The density of Pd (fcc) is to reach 17.62 g/cm³, within 0.40 g/cm³, by a suitable choice of share of Pd replaced by Au. Calculations with PBEsol in VASP find it. Only the settings 0, 25, 50, 75 and 100 % can be used for runs.

Run 1, at 25 %, gives 14.17 g/cm³. Too low. A single run does not tell the direction, so we try 75 % as well and get 17.72 g/cm³. Close enough to 17.62 g/cm³, within the tolerance. Done.